A search of crystals that contain arsenic for a prescribed transverse speed of sound

Among 12 crystals that contain arsenic, we seek a crystal whose transverse speed of sound equals 2.7 km/s to within 0.1 km/s. Candidates are calculated one after the other with MACE-MPA-0, using MACE 0.3.16. Values of the mean nearest-neighbour distance are available for every candidate from prior calculations. They are given in the table.

```
candidate            mean nearest-neighbour distance (Å)
AlGa3Sb3As (Amm2)                                   2.59
Al5GaAs3N3 (P3m1)                                   2.08
Na3AsH6O7 (R3)                                      1.46
CsRbAl2As2O7 (Imm2)                                 1.98
SrZn2AsP (P3m1)                                     2.63
CaHfAs2 (R-3m)                                      2.79
GaIn2AsP2 (I-4m2)                                   2.52
In2BAsP2 (Imm2)                                     2.22
Ga2BiAs (P3m1)                                      2.57
BaSrCd4As4 (P-3m1)                                  2.87
Ba2ZnBiAs (Ima2)                                    2.98
Al5As2P2N (R3m)                                     2.26
```

Earlier results for crystals that contain arsenic show that those with a larger mean nearest-neighbour distance mostly have a lower transverse speed of sound. This guides the choice of the next candidate.

1. The first calculation, for BaSrCd4As4, yields a transverse speed of sound of 2.1 km/s.
2. Being below the target, the result points to a crystal with a smaller mean nearest-neighbour distance. For Al5As2P2N, with 2.26 Å, the calculation gives 2.7 km/s.

This crystal is therefore the one sought, and the search ends.